**A search among crystals that contain oxygen for a given effective electron mass**

We want to find, among 10 crystals that contain oxygen, one whose effective electron mass is 0.64 mₑ to within 0.02 mₑ. Each candidate is calculated in turn with WC in FLEUR MaX-R8.1. The crystal structures used here had been relaxed beforehand with r2SCAN. From previous calculations we already know the band gap of each candidate. These values are listed here.

| candidate | band gap (eV) |
|---|---|
| LaLuO3 (P-6m2) | 1.80 |
| MgZnO2 (P-3m1) | 1.94 |
| Sr2GaSbO6 (Fm-3m) | 1.07 |
| Ba2TaAsO6 (Fm-3m) | 2.30 |
| BaCaZr2O6 (Cmmm) | 3.12 |
| Sc2AlAg3O6 (C2/m) | 1.86 |
| ZrO2 (P4_2/nmc) | 3.99 |
| HfTiPb2O6 (R3m) | 2.54 |
| LaLuO3 (R-3c) | 3.78 |
| Sr2YSbO6 (Fm-3m) | 3.72 |

Earlier results for crystals that contain oxygen show that those with a larger band gap mostly have a larger effective electron mass, and this guides which candidate to try next.

The search begins with Sr2GaSbO6, at 0.20 mₑ. Below target. The next choice is HfTiPb2O6, with a larger band gap of 2.54 eV. Its result is 1.18 mₑ. Drawing a straight line through the two latest results suggests a band gap of roughly 1.73 eV. The closest remaining crystal is LaLuO3 (P-6m2), at 1.80 eV, which yields 0.51 mₑ. The linear estimate from the last two results is a band gap of about 1.94 eV, so we take MgZnO2, whose band gap of 1.94 eV is nearest among those left. It gives 0.30 mₑ. With MgZnO2 the value moved the wrong way, so factors other than the band gap must play a part. The search goes on. Because the result is too low, we choose Ba2TaAsO6 next, whose band gap of 2.30 eV is larger. Its value is 0.64 mₑ. This crystal therefore fulfils the search, which ends after five runs.